We searched 15 crystals that contain aluminium for a band gap of 3.439 eV within 0.200 eV, running HSEsol in VASP on one candidate at a time. All structures had first been relaxed with r2SCAN. For guidance, the mean atomic mass was already available for every candidate, as listed.

```
candidate      structure  mean atomic mass (u)
Al3As2P             P3m1                 43.63
AlGa2In3Sb6           Cm                103.45
Ca2TaAlO6          Fm-3m                 38.41
AlGa4P5              R3m                 46.07
YV2AlO8              I-4                 28.81
Al6As5P               Pm                 47.29
AlGaSbAs             R3m                 73.35
ScAl2GaN4             Pm                 28.08
AlGa3In2Sb6         P3m1                 99.70
AlIn3N4            P-43m                 53.43
AlHgSbS              R3m                 95.35
GaAlP2             I-42d                 39.66
YSc3AlN5              Cm                 32.08
ZrAl2        cubic Laves                 48.40
AlBSb2             P-4m2                 70.33
```

For crystals that contain aluminium, a higher mean atomic mass had mostly come with a smaller band gap in earlier results, so the search followed that trend. The band gap of YSc3AlN5, the first candidate, was 1.193 eV. Since the result was too low, we chose ScAl2GaN4, with a lower mean atomic mass of 28.08 u. It gave 4.478 eV. This was too high, so the next candidate had a higher mean atomic mass: YV2AlO8, at 28.81 u. It gave 3.514 eV. It met the target of 3.439 eV, so no further crystals were examined.